The task here is to find the biaxial strain in the (110) plane at which La2ZnNiSb4 (P-4m2) has a volume per atom of 24.852 Å³, allowing 0.030 Å³ either way. The calculations use SevenNet-0 in SevenNet. For this question, I am limited to -2.4, -1.6, -0.8 and 0 %.

The first run, at 0 %, gives 25.294 Å³.

My result is too high at this point. Since stretching a crystal usually gives it more volume, the next setting should be -1.6 %. It gives 24.853 Å³.

This is within the tolerance, so the search ends here.